**Biaxial strain in the (100) plane needed for a chosen density in Y4ZrHfO10 (Amm2)**

For Y4ZrHfO10 (Amm2), we look for the biaxial strain in the (100) plane that brings the density to 5.12 g/cm³, to within 0.01 g/cm³, using PBE calculations in VASP. For this, the options are 0, +0.75, +1.5 and +2.25 %, with nothing outside that list.

The first run, at 0 %, gives 5.17 g/cm³.

The value so far is too high. Since stretching a crystal usually lowers its density, the next run uses +0.75 %, which gives 5.12 g/cm³.

This result is within tolerance, and the search is done.